The question in this section is which of 11 sheets that contain germanium has an electron affinity of 5.66 eV, to within 0.07 eV. The electron affinity was calculated one candidate at a time with r2SCAN+rVV10 in VASP. The crystal structures had already been relaxed with PBE+D3(BJ) before these calculations were done.

Values of the band gap from earlier calculations are available for all the candidates and are listed in the table.

| candidate | form | band gap (eV) |
|---|---|---|
| GeAsSe | 2 layers | 1.959 |
| GeSnS4 | 3 layers | 1.097 |
| NaGeI3 | 2 layers | 2.861 |
| CrGeTe3 | 2 layers | 0.520 |
| GeSn3Se8 | single layer | 0.634 |
| GeS2 | 4 layers | 1.514 |
| SiGe2P3 | 2 layers | 1.054 |
| GeSn2Se6 | single layer | 0.596 |
| GeSnSe4 | single layer | 0.444 |
| CdGeI4 | 3 layers | 2.179 |
| GeP | single layer | 1.938 |

The choice of candidates was guided by earlier results for sheets that contain germanium, in which a larger band gap is mostly accompanied by a smaller electron affinity.

First, CdGeI4 was calculated, and the result is 3.87 eV.

The result falls short of the target, so CrGeTe3 was chosen for its smaller band gap (0.520 eV). It gives 4.59 eV.

As this is too low, a crystal with a smaller band gap was needed, and GeSnSe4, at 0.444 eV, gives 5.60 eV.

As this falls within the tolerance, this crystal is the one sought, and no further crystals were examined.